The aim is to find, among 13 crystals that contain hafnium, one with a band gap of 0.22 eV to within 0.03 eV. Candidates are calculated one after another using optB88-vdW in CP2K. For the relaxation of the structures, which was done first, PBE+D3(BJ) was used.

Known values of the mean atomic mass for all candidates appear in the table below.

```
candidate     structure  mean atomic mass (u)
Hf2TiTa2Se10       P3m1                   104
HfPtTe2Se2           Pm                   131
Hf3TeSe2S3         P31m                   102
Hf3SeS5              Cm                    86
Hf2TiS6           P-3m1                    66
HfTeSe             P3m1                   128
HfBrN              Pmmn                    91
Hf4Te3Se4S         P3m1                   120
ZrHf4Se10         P-3m1                   106
Hf3SeS5            P3m1                    86
ZrHfSnTe6          P3m1                   128
ZrHf2Se6          P-3m1                   102
HfSeS              P3m1                    97
```

For crystals that contain hafnium, earlier results indicate that the band gap is mostly smaller where the mean atomic mass is higher. This trend guides the choice. The first candidate is HfTeSe, with a calculated band gap of 0.00 eV. This is too low, so a crystal with a lower mean atomic mass comes next: Hf4Te3Se4S, whose mean atomic mass is 120 u. It gives 0.00 eV. Since the result falls short of the target, the next candidate is ZrHf4Se10, with a lower mean atomic mass of 106 u. Its result is 0.24 eV. The result matches the target of 0.22 eV within the tolerance, so this is the crystal that was looked for.